### Screening films with (11-20) faces for a target surface energy

Among 11 films with (11-20) faces, the search is for one with a surface energy of 0.533 J/m² within 0.080 J/m², using r2SCAN calculations in VASP 6.6.1, one candidate at a time.

From earlier calculations, the mean nearest-neighbour distances of the candidates are as follows.

```
candidate,crystal structure,film,mean nearest-neighbour distance (Å)
Si3C(11-20),P3m1,6.7 Å,1.97
MgBe2As2(11-20),P-3m1,7.5 Å,2.32
CsLuS2(11-20),R-3m,5.9 Å,2.83
MgSnPbSe3(11-20),P3m1,6.2 Å,2.65
InAgSn(11-20),P3m1,8.7 Å,2.83
InN(11-20),wurtzite,5.4 Å,2.10
Al2CO(11-20),P-6m2,6.9 Å,1.92
InSb(11-20),wurtzite,9.4 Å,2.82
CuIr(11-20),R-3m,5.3 Å,2.50
Al2GaN3(11-20),P-3m1,8.7 Å,1.95
NiS(11-20),NiAs type,8.5 Å,2.24
```

The choice draws on earlier results for films with (11-20) faces: those with a larger mean nearest-neighbour distance mostly show a lower surface energy. For MgBe2As2(11-20), the first candidate, the surface energy comes out as 0.755 J/m². With the result too high, MgSnPbSe3(11-20) is chosen for its larger mean nearest-neighbour distance of 2.65 Å. It yields 0.470 J/m². After two runs, MgSnPbSe3(11-20) reaches 0.470 J/m² and so meets the target of 0.533 J/m².